Identifying a crystal with the required effective hole mass from among crystals of space group C2/m

The task is to find which of 9 crystals of space group C2/m has an effective hole mass of 0.67 mₑ, to within 0.10 mₑ. The effective hole mass is calculated for one candidate at a time with LAK in VASP. Structural relaxation was carried out separately, with PBEsol, prior to these calculations. Earlier calculations give the following values of band gap for the candidates.

| candidate | band gap (eV) |
|---|---|
| CrH12IN4Cl2 | 3.1 |
| V2CdO6 | 3.0 |
| CdPb5Se6 | 1.3 |
| CdPb5Te6 | 0.5 |
| Y2ScAlN4 | 0.9 |
| MgV2O6 | 3.0 |
| Pb2OF5 | 1.2 |
| CdPb5S6 | 1.4 |
| LiCrS2 | 1.8 |

In crystals of space group C2/m, earlier calculations show the effective hole mass tending to be larger when the band gap is larger. Candidates are chosen with this in mind. We began with V2CdO6, which gives 2.64 mₑ. Since the value is too high, the search moves to a smaller band gap and takes CdPb5Se6 (1.3 eV), which yields 0.38 mₑ. The straight line through the two latest results meets the target at a band gap of about 1.5 eV. Among the remaining crystals CdPb5S6, with 1.4 eV, is closest, and its result is 0.43 mₑ. This is below the target, so a crystal with a larger band gap was chosen next: LiCrS2, whose band gap is 1.8 eV. It gives 0.74 mₑ. That matches the target of 0.67 mₑ, so this is the crystal being looked for.